## Determination of the biaxial strain in the (001) plane at which Al4CoNiPt2 (I4mm) attains a target density

The biaxial strain in the (001) plane at which the density of Al4CoNiPt2 (I4mm) reaches 9.863 g/cm³, within 0.007 g/cm³, was sought by calculations at the PBEsol level with VASP. Only the settings -2, -1, 0, +1 and +2 % can be used for the runs.

The first run, at 0 %, gave 9.790 g/cm³. A value that is too low has been obtained up to this point. Since stretching a crystal usually lowers its density, the setting -2 % is selected next, and the result is 9.866 g/cm³. This lies within the tolerance, and the search is ended. An exact value of 9.863 g/cm³ would, by interpolation between the runs, correspond to about -1.92 %.